Finding the biaxial strain in the (100) plane that gives CoPtSiGe (Pm) a target density of states near the Fermi level

The goal is a density of states near the Fermi level of 0.28 states/eV per atom, within 0.01 states/eV per atom, for CoPtSiGe (Pm), and the setting we vary is the biaxial strain in the (100) plane. All runs use PBEsol in VASP 6.6.1. Only the settings -1.5, 0, +1.5 and +3 % are available for runs, so the search is limited to these.

The first run, at +1.5 %, gives 0.21 states/eV per atom. That is below the target. To see which way the value moves, we also ran at -1.5 % and obtained 0.28 states/eV per atom. The result is within the tolerance, which completes the search after two runs.